# Finding the biaxial strain in the (001) plane that gives ZrTiPb2O6 (P4mm) the wanted minimum direct gap

At which biaxial strain in the (001) plane does the minimum direct gap of ZrTiPb2O6 (P4mm) reach 2.318 eV, within 0.020 eV? We answer this with r2SCAN calculations in GPAW. We pick the answer from -1.2, 0, +1.2 and +2.4 %, because those are the only settings we can run.

Our first run uses -1.2 % and returns 2.645 eV. Our first run sits at an extreme setting, and its value comes out too high. Only settings on one side remain, so we try +1.2 % next, which gives 2.306 eV.

This lies within the tolerance, so the search stops here after two runs. Between the runs, an interpolation puts exactly 2.318 eV at about +1.12 %.